**Search among crystals that contain niobium for a given formation energy**

Which of 12 crystals that contain niobium has a formation energy of -1.33 eV/atom, within 0.10 eV/atom? Candidates are calculated one at a time with PBE in SIESTA.

The following table gives the mean atomic mass of every candidate, known in advance.

| candidate | structure | mean atomic mass (u) |
|---|---|---|
| TiNbMo2N4 | Cm | 49 |
| NbV2Si6 | C222 | 40 |
| NbGe3 | Pm-3n | 78 |
| ZrNb2Pb3O9 | Cmm2 | 70 |
| TaNb3 | Fm-3m | 115 |
| TaNbO4F2 | Pmmm | 47 |
| TiNbAl3Co | Amm2 | 47 |
| TaNb5N6 | P-6m2 | 61 |
| Nb3Mo4 | C2/m | 95 |
| TiTaNb2Re4 | P2_1/m | 145 |
| TaNb2CN2 | P-6m2 | 68 |
| KScNb2O6 | Amm2 | 37 |

Within crystals that contain niobium, candidates with a higher mean atomic mass have mostly shown a higher formation energy in earlier results, which directs the selection. The search starts with TaNb2CN2, whose formation energy comes out as -1.02 eV/atom. This is too high, so the next candidate has a lower mean atomic mass: TaNb5N6, with 61 u. It gives -1.35 eV/atom. This is the crystal being looked for. The search ends after two runs.